The task is to find the pressure at which NiCu2Ag3Sn2 (R3m) has a lattice parameter a of 4.3468 Å, within 0.0060 Å. For this, calculations are made with LDA in CP2K 2026.2. For this question, the settings at which runs can be carried out are 0, 4, 8 and 12 GPa, and no others.

The search is started at 0 GPa, where 4.4375 Å is obtained. So far the result is too high. It is known that pressure usually shortens the lattice parameters. Accordingly, 4 GPa is tried next, and 4.3969 Å is obtained.

The next setting is found with a straight line through the last two runs, which meets the target at about 8.9 GPa. At 8 GPa, the nearest setting available, a value of 4.3612 Å is obtained. Moving in the same direction as before, the next run is made at 12 GPa. This is done because the last step went the right way but not far enough. It gives 4.3294 Å. The search ends here without success. Between 8 GPa and 12 GPa there is no further setting, and the target of 4.3468 Å is passed somewhere between their results, yet both lie outside the tolerance. 8 GPa gives the nearest value, 4.3612 Å. Interpolating linearly, about 9.8 GPa would be needed.

The runs are collected in the following table in the order in which they were carried out.

| pressure (GPa) | a (Å) |
|---|---|
| 0 | 4.4375 |
| 4 | 4.3969 |
| 8 | 4.3612 |
| 12 | 4.3294 |